**Finding the pressure that gives ScAlN2 (P-4m2) a chosen lattice thermal conductivity at 300 K**

The question is which pressure brings the lattice thermal conductivity at 300 K of ScAlN2 (P-4m2) to 84.7 W/(m K), within 0.1 W/(m K). Calculations with PBEsol in Quantum ESPRESSO 7.5 answer it. Runs are possible only at 0, 1.5, 3 and 4.5 GPa.

Run one is at 0 GPa. It gives 82.7 W/(m K).

The first setting lay at the edge of the range. The resulting value was too low. The search could only continue in one direction. It continued with 3 GPa. The value there is 84.7 W/(m K). This is within the tolerance. The search ends.